This workflow searches 13 crystals of three elements for one whose minimum direct gap equals 3.9 eV to within 0.2 eV, calculating candidates one after another with optB88-vdW in SIESTA 5.4.2. For all candidates the mean atomic mass is known in advance, as the following table shows.

| candidate | mean atomic mass (u) |
|---|---|
| TiIrSb (half-Heusler) | 120.6 |
| ZrSeS (P3m1) | 67.4 |
| CaClF (P4/nmm) | 31.5 |
| CdSbS3 (C2/m) | 66.1 |
| Al2InSb3 (P3m1) | 89.0 |
| Hf2GeN4 (Pm) | 69.4 |
| ScSiO (R-3m) | 29.7 |
| NaNbO3 (R-3) | 32.8 |
| Si2CO6 (C2) | 18.2 |
| Mg3HgTe4 (P-43m) | 98.0 |
| MgGeO3 (C2/m) | 29.0 |
| Mg3ZnO4 (R-3m) | 25.3 |
| AlBiS3 (R3c) | 66.4 |

In earlier results for crystals of three elements, crystals whose mean atomic mass is higher mostly have a minimum direct gap that is smaller, which serves as a guide for the selection. The first calculation, for CdSbS3, yields 0.9 eV. Since the result lies below the target, a crystal with a lower mean atomic mass is taken next: Si2CO6, at 18.2 u, which gives 6.3 eV. The linear estimate from the last two results is a mean atomic mass of about 39.5 u. Among those left, NaNbO3 lies closest (32.8 u) and gives 3.9 eV. This crystal satisfies the target within the tolerance, which ends the search after three runs.